# Finding the strain along [010] under uniaxial stress that gives WMoO6 (Imma) a chosen volume per atom

This section looks for the strain along [010] under uniaxial stress that gives WMoO6 (Imma) a volume per atom of 14.06 Å³, allowing a tolerance of 0.01 Å³. The calculations were carried out with PBEsol in Quantum ESPRESSO 7.5. Only a fixed set of settings was available for the calculations, namely 0, +0.5, +1 and +1.5 %, so the answer has to be one of these.

Starting at 0 % gives a value of 13.94 Å³. It is known that stretching a crystal usually gives it more volume. As the result up to this point was too low, this pointed towards +1 %, which gave 14.03 Å³. A straight line through the last two runs reaches the target at about +1.33 %. The nearest available setting is +1.5 %, which gives 14.07 Å³. The run at +1.5 % gives 14.07 Å³, close enough to 14.06 Å³, and the search stopped here after three runs.